This record addresses the following question: at which biaxial strain in the (0001) plane does the in-plane stress of AlIn3O6 (R3) reach −5.4 GPa, within 0.6 GPa? The answer is determined by calculations with SevenNet-l3i5 in SevenNet. Results exist for the settings -1.6, -0.8, +0.8 and +1.6 % only. Intermediate settings were not computed.

Starting at +1.6 %, the value obtained is 5.4 GPa. As more stretching needs more tensile stress, and the value obtained so far was too high, the search continued with −0.8 %. The result was −2.9 GPa. On a straight line through the last two results, the target lies at approximately −1.52 %. At −1.6 %, the closest available setting, the value is −5.8 GPa. This value lies within the tolerance of the target, and the search stops after three runs.

A complete list of the runs described above follows, arranged in the order of execution.

\begin{tabular}{lr}
\hline
strain (\%) & in-plane stress (GPa) \\
\hline
1.6 & 5.4 \\
-0.8 & -2.9 \\
-1.6 & -5.8 \\
\hline
\end{tabular}